The aim is to find the strain along [110] under uniaxial stress at which Si3Sn (P-4m2) attains a volume per atom of 24.344 Å³ (tolerance 0.010 Å³). Calculations with revPBE in the unnamed code are used to answer this. Only the settings 0, +0.75, +1.5 and +2.25 % are accessible to the calculations.

The first run, at 0 %, gives 24.261 Å³. At this stage the result is too low. It is known that stretching a crystal usually gives it more volume. The search therefore moves to +0.75 %, where the value is 24.343 Å³. The value is sufficiently close to the target of 24.344 Å³, and the search is complete after two runs.